## Searching crystals that contain tin for a target minimum direct gap

Target: a minimum direct gap of 0.811 eV, within 0.100 eV, from a pool of 9 crystals that contain tin. Each run covers one candidate, using r2SCAN in VASP 6.6.1. Below, each candidate is listed with its volume per atom from earlier calculations.

| candidate | volume per atom (Å³) |
|---|---|
| SrMoSnO6 (P312) | 14.5 |
| Sr3HfSnO7 (I4mm) | 14.5 |
| Si2Ge4SnPb (I-4) | 25.2 |
| KLiSn4I10 (I422) | 38.7 |
| Sr2SnPbO6 (Fm-3m) | 14.3 |
| Si2GeSnO8 (P-1) | 9.2 |
| CaAl2SnO6 (R32) | 10.0 |
| SrSn2PbO6 (I-42m) | 13.4 |
| SnAsPS6 (R3) | 20.7 |

Earlier results for crystals that contain tin show that those with a larger volume per atom mostly have a smaller minimum direct gap. This guides the choice of candidates. First up is Sr3HfSnO7: 4.151 eV. Above target, so we choose a larger volume per atom. Si2Ge4SnPb (25.2 Å³) gives 0.271 eV. A linear estimate based on the last two results gives a volume per atom of about 23.7 Å³. Of the remaining crystals, SnAsPS6 is closest at 20.7 Å³, and its result is 0.853 eV. With this result, the crystal that was looked for is found after three runs.